The aim is to identify one of 11 crystals of three elements with a mean nearest-neighbour distance of 2.73 Å, accurate to 0.03 Å, and LDA calculations in CP2K are carried out candidate by candidate.

Each candidate's mean atomic mass, known from the outset, is collected in the table that follows.

```
candidate	structure	mean atomic mass (u)
GeSn4C5	R3m	60.75
B3AsN2	Imm2	22.56
Cd2TeS	P-4m2	96.12
ZnCd3Te4	P-43m	114.13
Zr2I3Br3	Pm	100.36
MgSnO2	Cm	43.75
KTlBr2	P-3m1	100.82
GeSnC2	Cm	53.84
YCo2Ge2	I4/mmm	70.41
Al2Ga3P5	R3m	41.80
AlAgS2	I-42d	49.74
```

For crystals of three elements, earlier results show that the mean atomic mass and the mean nearest-neighbour distance mostly rise together, with a higher mean atomic mass usually coinciding with a larger mean nearest-neighbour distance, and the search made use of this. The first calculation, for B3AsN2, returns 1.65 Å. As the result falls short of the target, the search turns to a crystal with a higher mean atomic mass, namely Cd2TeS (96.12 u), and obtains 2.60 Å. On a linear estimate from the two latest results, the target corresponds to a mean atomic mass of roughly 106.19 u, so KTlBr2 (100.82 u), the closest of those left, is calculated next and yields 3.21 Å. Because the last value is too high, Zr2I3Br3 is chosen next for its lower mean atomic mass of 100.36 u, yielding 2.74 Å. As this result meets the target within the tolerance, this crystal is the one being looked for, and the search was complete after four runs.